## Locating the shear strain between [1-100] and [11-20] at which B4PN3 (R-3m) attains a given minimum direct gap

For B4PN3 (R-3m), the shear strain between [1-100] and [11-20] is sought at which the minimum direct gap equals 2.538 eV to within 0.006 eV. The calculations employ PBE+D3(BJ) and were run in GPAW. It should be noted that results can be obtained only at 0, +1.5, +3 and +4.5 %.

The initial run was made at 0 % and produced 2.658 eV. The first run used the setting at one end of the range, and its value came out too high. That leaves only the settings on one side, so +1.5 % is tried next. It gives 2.614 eV. On a straight-line estimate through the last two results, the target lies at about +4.1 %. The next run was therefore made at +4.5 %, the nearest possible setting, and gave 2.537 eV. This lies within the tolerance of the target, and the search is concluded after three runs.